**Thickness of a film with (110) faces needed for the target band gap of HgZnTe2 (I-42d)**

Using r2SCAN+rVV10 in the unnamed plane-wave code, we search for the thickness of a film with (110) faces at which the band gap of HgZnTe2 (I-42d) equals 1.55 eV within 0.02 eV. Runs are possible only at 6.7, 8.9, 11.1 and 13.4 Å.

Starting at 8.9 Å gives 1.48 eV. This is too low, and one run does not show which way to go, so a second run follows at 11.1 Å. It gives 1.33 eV. That step increased the distance to the target. The next run, at 6.7 Å on the other side, gives 1.54 eV. The target, 1.55 eV, is met within tolerance. Search complete.